At which pressure does the lattice parameter a of Li2TaNbO6 (R-3) come to 5.137 Å, within 0.005 Å? This is answered with calculations in SIESTA, using PBE. The only settings that can be computed are 0, 2, 4 and 8 GPa.

The first run is at 0 GPa. It gives 5.234 Å. The last value was too high. It is known that pressure usually shortens the lattice parameters. We therefore try 2 GPa. With this setting the result is 5.207 Å. Drawing a straight line through the last two results gives about 7.2 GPa for the target. The nearest setting available is 8 GPa. It yields 5.134 Å. The result lies within the tolerance. The search took three runs in total.